**Matching a wanted effective hole mass within crystals of space group R3m**

The effective hole mass should be 0.79 mₑ, within 0.02 mₑ. Candidates: 9 crystals of space group R3m, calculated in turn with PBE in Quantum ESPRESSO 7.5. Known minimum direct gaps of the candidates, from earlier calculations:

| candidate | minimum direct gap (eV) |
|---|---|
| HfPbO2F2 | 3.642 |
| YSc3InN5 | 1.358 |
| Y2ScAlN4 | 1.211 |
| TiSi4C5 | 1.446 |
| Sc3AlGaN5 | 1.571 |
| GaAlN2 | 2.539 |
| Al4InAs2P3 | 1.669 |
| Zn3Cd2Se2S3 | 0.671 |
| Mg5Te3Se2 | 1.757 |

Earlier results for crystals of space group R3m show that those with a larger minimum direct gap mostly have a larger effective hole mass. This guides the choice of the next candidate. The first candidate is HfPbO2F2. Its effective hole mass comes out as 3.38 mₑ. Too high, so a crystal with a smaller minimum direct gap is next: TiSi4C5 (minimum direct gap 1.446 eV). It gives 0.79 mₑ. This crystal is the one that was looked for, and the search ends.